For WN (WC type), I want the biaxial strain in the (11-20) plane that puts the Fermi velocity at 7.33 ×10⁵ m/s, within 0.01 ×10⁵ m/s. The runs use PBE in FLEUR. Before these calculations, the structures were relaxed with PBEsol. Only the settings -1.5, -1, -0.5 and 0 % can be calculated here.

My first run is at 0 % and yields 7.18 ×10⁵ m/s. The first run uses the setting at one end of the range and gives a value that is too low. Only settings on one side remain, so -0.5 % comes next. It gives 7.25 ×10⁵ m/s. From a straight line through the last two points, the target should lie at about -1.07 %. The closest setting I can use is -1 %, and it gives 7.29 ×10⁵ m/s. A straight line through the last two runs reaches the target at about -1.50 %. The nearest available setting is -1.5 %, which gives 7.33 ×10⁵ m/s. This is within the tolerance, so I stopped after four runs.